The mean nearest-neighbour distance of GeSnO4 (Cmmm) should come to 1.9329 Å, within 0.0010 Å. Runs with rev-vdW-DF2 in CP2K 2026.2 search for the pressure that gives it. Calculations can be done at 0, 2.5, 5 and 7.5 GPa and at no other settings.

The first run, at 5 GPa, gives 1.9411 Å. Because pressure usually brings the atoms closer together, a value that is too high points to 7.5 GPa as the next setting. It gives 1.9330 Å. With this result inside the tolerance, the search is complete.